I looked for the strain along [0001] under uniaxial stress that brings the minimum direct gap of AlB5N6 (R3) to 5.596 eV, within 0.006 eV, using PBE in VASP 6.6.1. Runs are limited to -1, 0, +1 and +2 %, and no other settings are available.

At 0 %, the first calculation comes out at 5.641 eV.

That's too high, and from one run there's no telling which way to go, so the second run is at +1 %. It gives 5.598 eV.

That's within the tolerance, so the search is done.